Searching indium-doped crystals for a target substitution energy

Among 11 indium-doped crystals, we want one whose substitution energy is 0.864 eV, within 0.200 eV. The substitution energy is calculated for each candidate in turn, with PBEsol in VASP.

From earlier calculations, the candidates have the following values of distance to the site's neighbours:

```
candidate    crystal structure                                                               defect  mean distance to neighbours (Å)
HfSi2SnO8                I-4m2                                           In-doped, cell of 36 atoms                            1.963
Zn2CdSeS2                 P3m1                                           In-doped, cell of 24 atoms                            2.618
Zn3CdTe2Se2                 Pm                                           In-doped, cell of 32 atoms                            2.810
Be3CdO4                     Pm                                           In-doped, cell of 32 atoms                            2.176
Li2ZnPd4Sn                R-3m                                           In-doped, cell of 32 atoms                            2.707
Cu2HgGeS4                I-42m  In-doped, +1.5% biaxial strain in the (001) plane, cell of 32 atoms                            2.538
AlBN2                    P-4m2                                           In-doped, cell of 32 atoms                            2.032
MgSnSb2                    R3m                                           In-doped, cell of 28 atoms                            2.879
Sc2AgGeN4                P-6m2                                           In-doped, cell of 32 atoms                            2.226
Ga3AgAs2Se2              P-4m2                                           In-doped, cell of 32 atoms                            2.599
NiSi2                     Immm    In-doped, +2% biaxial strain in the (110) plane, cell of 24 atoms                            2.473
```

Earlier work on indium-doped crystals gives a useful rule of thumb: larger distance to the site's neighbours, mostly lower substitution energy. That is what steers the next pick. We start with In-doped Ga3AgAs2Se2. Its substitution energy is 0.241 eV. The result is below target, so a smaller distance to the site's neighbours is called for. In-doped Cu2HgGeS4 has 2.538 Å and comes out at −0.142 eV. The result for In-doped Cu2HgGeS4 goes the opposite way from what the rule of thumb suggests. Clearly more than distance to the site's neighbours is at play here. We keep going. Since the value is too low, we try In-doped NiSi2, which has a smaller distance to the site's neighbours of 2.473 Å. Result: 0.952 eV. The search is done, since this crystal is the match. Total: three runs.